### Selecting from films that contain barium by electron affinity

Calculations with PBE0@PBE in GPAW 26.7.0 are used to find which of 13 films that contain barium has an electron affinity of 1.77 eV to within 0.07 eV, treating one candidate at a time. Prior to these calculations, the structures had been relaxed with r2SCAN.

The band gap of each candidate is known from earlier calculations and is listed below.

| candidate | crystal structure | film | band gap (eV) |
|---|---|---|---|
| Ba2YTaO6(110) | Fm-3m | 8.9 Å | 4.4 |
| BaZrO3(100) | I4/mcm | 6.0 Å | 5.6 |
| Ba2TlPCl2(11-20) | P-6m2 | 4.4 Å | 1.8 |
| CsBaI3(010) | Pnma | 5.2 Å | 5.8 |
| BaSe(001) | rock salt | 6.7 Å | 3.7 |
| BaCd2P2(10-11) | P-3m1 | 6.9 Å | 2.3 |
| BaCdAsF(100) | P4/nmm | 4.4 Å | 2.1 |
| Ba2Li2CS(11-20) | P-6m2 | 8.3 Å | 1.0 |
| BaBr2(001) | Pnma | 4.9 Å | 7.0 |
| BaCl2(001) | Pnma | 4.7 Å | 7.8 |
| BaMgC2O6(11-20) | R-3m | 5.0 Å | 6.5 |
| BaClF(100) | P4/nmm | 6.5 Å | 6.5 |
| BaAgAs(11-20) | P6_3/mmc | 9.0 Å | 1.6 |

Among films that contain barium, earlier results indicate that a larger band gap mostly goes with a smaller electron affinity. The search uses this as a guide.

The first candidate is BaCl2(001), with a calculated electron affinity of 1.35 eV. As the value is too low, a candidate with a smaller band gap is selected, namely CsBaI3(010), with 5.8 eV. Its result is 1.73 eV. With this result inside the tolerance, the search identifies this crystal as the one sought.